A target Debye temperature among crystals that contain titanium

Among 11 crystals that contain titanium, which one has a Debye temperature of 781 K? The tolerance is 20 K. Candidates are calculated one after another with r2SCAN in the unnamed plane-wave code. The candidates and their volumes per atom, known from earlier calculations, are shown in the table below.

| candidate | structure | volume per atom (Å³) |
|---|---|---|
| Ti2NbCN2 | I4/mmm | 10.14 |
| Ti3Co4Pt | R-3m | 12.60 |
| TiAlIr2 | P4/mmm | 14.27 |
| Ti3Al2W3 | R32 | 15.76 |
| ZrTiC2 | P-3m1 | 11.62 |
| TiNb2GeC4 | P3m1 | 13.38 |
| TiAl3 | Pmm2 | 15.95 |
| Ti2VC2N | I4mm | 9.50 |
| TiVCN | P3m1 | 9.24 |
| TiC | rock salt | 10.13 |
| TiNbCu2 | Pmmm | 14.38 |

Among crystals that contain titanium, a larger volume per atom mostly goes with a lower Debye temperature. The search uses this rule to choose the next candidate. Candidate one is TiNb2GeC4. Its calculated Debye temperature is 469 K. The target is higher than this result. A candidate with a smaller volume per atom is therefore chosen. Ti2NbCN2, at 10.14 Å³, gives 871 K. This is too high. A crystal with a larger volume per atom is next: ZrTiC2, with 11.62 Å³. It gives 789 K. This matches the target of 781 K within the tolerance. It is the crystal that was sought.